Required share of Ta replaced by Nb for a given lattice parameter c of Ta2AsP (Imm2)

For Ta2AsP (Imm2) I looked for the share of Ta replaced by Nb that gives a lattice parameter c of 11.4657 Å, accepting a deviation of up to 0.0006 Å. The calculations were done with PET-OMAD-S in UPET 0.3.1. For this check, calculations are possible at 0, 5.56, 10 and 25 % only, and I cannot add intermediate settings.

The first run, at 0 %, gives 11.4627 Å. I began at one end of the available settings. The value was too low, so the only settings left to try were on one side, and I continued with 5.56 %. It gave 11.4657 Å. The result is within tolerance of the target, so no further runs are needed. Total: two runs.